Question: at what biaxial strain in the (0001) plane does the band gap of C (P6_3/mmc) reach 4.215 eV, within 0.020 eV? I answered this with G0W0@PBE calculations in VASP. The input structures are PBEsol-relaxed. Only -2, -1, 0, +1 and +2 % can be run, and nothing in between.

First run, at 0 %: 4.463 eV. Above the target, and one run cannot tell which way to move. At -2 %: 4.210 eV.

The target was 4.215 eV, and this result is within the tolerance, which ends the search. If exactly 4.215 eV is wanted, interpolating the runs gives roughly -1.96 %.